## Which biaxial strain in the (0001) plane gives WMoSe2S2 (P3m1) the density we want?

For WMoSe2S2 (P3m1), which biaxial strain in the (0001) plane gives a density of 7.39 g/cm³, within 0.01 g/cm³? I find out by running PBE+D3(BJ) calculations in VASP. For this exercise, runs are possible at -1, -0.5, 0, +0.5 and +1 % only.

My first run, at +0.5 %, gives 7.45 g/cm³. The value so far is too high. Since stretching a crystal usually lowers its density, I know which side to search on, and I try +1 % next. It gives 7.39 g/cm³. Close enough: the search finishes here, after two runs in total.